Finding the pressure at which Mn2SeO (R-3m) reaches a wanted maximum atomic spin moment

For Mn2SeO (R-3m), we ask which pressure gives a maximum atomic spin moment of 3.583 μB, with a tolerance of 0.020 μB, and answer it with PBE runs in FLEUR MaX-R8.1. We used structures previously relaxed at the PBEsol level. Runs can be performed at 0, 5, 10 and 15 GPa, but not at any intermediate setting.

At 15 GPa, the first result is 3.372 μB.

A value that is too low at an end setting leaves only one direction open. Moving that way, we try 5 GPa next and find 3.582 μB. The result falls within the tolerance, and no further runs are needed.